The aim was a volume per atom of 11.70 Å³ for Ni2Pd (C2/c), to within 0.02 Å³, by adjusting the biaxial strain in the (010) plane. The calculations used PBEsol in VASP. It should be said that the calculations are restricted to -1.6, -0.8, 0, +0.8 and +1.6 %.

At 0 %, the calculation gives 11.90 Å³.

At this point the result is too high. It is known that stretching a crystal usually gives it more volume, so the search moves to -1.6 %. This gives 11.69 Å³.

The search ends here, with 11.69 Å³ at -1.6 %, after two runs.